Using Stillinger-Weber in LAMMPS 22 Jul 2025, I look for the share of Cd replaced by Zn at which the lattice parameter a of Cd4TeSeS2 (Pm) equals 6.6589 Å, within 0.0200 Å. I can only run the calculations at 0, 37.5, 50, 75 and 100 %, so the answer must be picked from these settings.

The first calculation is at 100 %. It gives 6.5467 Å. Too low on the first run, at a setting that cannot be pushed further: so the remaining candidates all lie on one side. The next run uses 50 % and gives 6.7862 Å. According to a linear estimate from the last two runs, about 77 % should hit the target. The nearest available choice is 75 %. It yields 6.6648 Å. That is close enough to 6.6589 Å, and the search ends.